This entry tracks a search over pressure for Sr2TiO4 (I4/mmm). The target is a mean nearest-neighbour distance of 2.0823 Å within 0.0020 Å, and each run uses r2SCAN in VASP. Runs can be done at 0, 2, 4, 6 and 8 GPa only.

At 4 GPa, the first calculation returns 2.0923 Å.

With the value too high and the fact that pressure usually brings the atoms closer together, 6 GPa is the next setting to run. It yields 2.0833 Å.

This meets the tolerance. Search finished.